Search among crystals that contain silicon for a chosen band gap

We searched 10 crystals that contain silicon for one with a band gap of 4.41 eV, to within 0.20 eV. Candidates were calculated one after the other with PBE+D3(BJ) in CP2K. The geometries entering these calculations come from a prior relaxation with PBE. We list below the mean atomic mass of all candidates, which is known beforehand.

| candidate | mean atomic mass (u) |
|---|---|
| Si8GeSnC10 (P1) | 26.8 |
| SiO2 (P3_221) | 20.0 |
| MgSiO3 (R-3) | 20.1 |
| Si8GeC7 (Pm) | 23.8 |
| ZnSiSbAs (R3m) | 72.5 |
| Si3GeN4O2 (P1) | 24.5 |
| Si6GeSnO16 (Fmmm) | 25.7 |
| Si5PbN8 (I-4) | 32.8 |
| Si3GeO8 (C2) | 23.7 |
| Si2GeC (P3m1) | 35.2 |

For crystals that contain silicon, earlier results indicate that the band gap is mostly smaller where the mean atomic mass is higher. The choice of candidates follows this trend.

The search begins with Si3GeN4O2. Its band gap is 4.09 eV. This is too low, so the next candidate should have a lower mean atomic mass. We chose Si3GeO8, with a mean atomic mass of 23.7 u, which gives 4.42 eV. This crystal satisfies the target of 4.41 eV, which ends the search.